Objective: find the biaxial strain in the (001) plane at which the effective electron mass of Sc2Si2O7 (C2/m) reaches 1.925 mₑ within 0.003 mₑ. Each run is a PBEsol calculation in VASP 6.6.1. Runs are available only at the following settings: -3, -2, -1 and 0 %.

Starting at -1 %, the result is 1.918 mₑ. The value is too low, and the direction of change is not yet known. A second run at -3 % gives 1.998 mₑ. The target is bracketed by -3 % and -1 %. Run at -2 %, in between: 1.931 mₑ. Result of the search: no suitable setting. The target value 1.925 mₑ lies between the results for the neighbouring settings -2 % and -1 %. Of these, -2 % is closer, at 1.931 mₑ. Interpolating linearly between them places the target near -1.5 %.